Question: which biaxial strain in its plane gives WMoSe4 (single layer) an ionisation energy of 5.315 eV, to within 0.010 eV? Runs with Quantum ESPRESSO 7.5 at the PW91 level settle it. All crystal structures had been relaxed with PBE before these calculations. Runs are available only at -2, -1, 0, +1 and +2 %.

Starting at -2 %, we obtain 5.171 eV. With the first run at an extreme setting and its value too low, the search can only continue to one side. -1 % gives 5.214 eV. A straight line through the last two runs reaches the target near +1.3 %. The nearest available setting, +1 %, gives 5.311 eV. The result is within tolerance, which ends the search after three runs.

The table lists every run above in order.

```
strain (%),ionisation energy (eV)
-2,5.171
-1,5.214
1,5.311
```